The biaxial strain in the (001) plane is sought at which the strain normal to the plane of Si3GeC2 (Cc) comes to -0.231 %, to within 0.060 %. Runs use r2SCAN with VASP. The entries for this crystal cover -2.4, -1.2, +1.2 and +2.4 % and no other settings.

The search begins at -2.4 % with a result of 0.599 %. The last result is too high. As a crystal that is stretched in a plane usually gets thinner across it, the next candidate is -1.2 %, whose run gives 0.287 %. A straight line through the last two runs reaches the target at about +0.8 %. The nearest available setting, +1.2 %, gives -0.269 %. With this run the target of -0.231 % is reached within the tolerance, after three runs in all.

The table that follows lists each run described above, in order.

```
strain (%)  normal strain (%)
-2.4                    0.599
-1.2                    0.287
1.2                    -0.269
```